## Finding a crystal with a set mean nearest-neighbour distance among crystals that contain aluminium

To find a mean nearest-neighbour distance of 2.5863 Å, within 0.0200 Å, among 11 crystals that contain aluminium, we calculate the mean nearest-neighbour distance of single candidates in turn, with PET-OMat-S in UPET. The table below lists the mean atomic mass of each candidate, which is already known.

```
candidate	mean atomic mass (u)
K2NaAlF6 (Fm-3m)	24.2
YAl8Au4 (I4/mmm)	84.0
Ti2AlSb (Pmmm)	61.1
Ti2Al3PtRu4 (R3m)	77.6
Al3Co2Rh (P4/mmm)	50.3
NbAlRu2 (Heusler)	80.5
Mn4Al5Ni (P4/mmm)	41.3
Al2In3P5 (R3m)	55.3
AlGaCo2 (Heusler)	53.6
AlGaInN3 (Cm)	42.3
Al2CoCu7 (Pm)	55.8
```

For crystals that contain aluminium, earlier results suggest that mean atomic mass and mean nearest-neighbour distance mostly rise together. A candidate with a higher mean atomic mass is therefore likely to have a larger mean nearest-neighbour distance, and we choose accordingly.

The first candidate is AlGaInN3, and its mean nearest-neighbour distance comes out as 1.9667 Å.

We fall short of the target, so the next candidate is YAl8Au4, with a higher mean atomic mass of 84.0 u. Its result is 2.7077 Å.

The last two results, joined by a straight line, reach the target at a mean atomic mass of roughly 77.2 u. Ti2Al3PtRu4, with 77.6 u, is the nearest candidate left, and its result is 2.5922 Å.

That is close enough to the target of 2.5863 Å, so this crystal is our answer.